### Finding the strain along [100] under uniaxial stress that gives Fe5Co2NiPd2 (Amm2) a wanted transverse strain

For Fe5Co2NiPd2 (Amm2), we look for the strain along [100] under uniaxial stress that brings the transverse strain to 0.7 %, within 0.1 %. Each setting is calculated with PBEsol, using VASP. The available settings are -2, -1, +1 and +2 %. Runs at other values are not possible.

We start at +2 % and obtain -0.7 %. So far the result is too low. From physics we know that a crystal that is stretched in one direction usually shrinks across it. Following that, the next run is at +1 %, which gives -0.4 %.

The linear estimate from the last two runs is about -2.7 %. The nearest setting that can be used is -2 %. It gives 0.7 %. The result falls within the tolerance. No further runs are needed.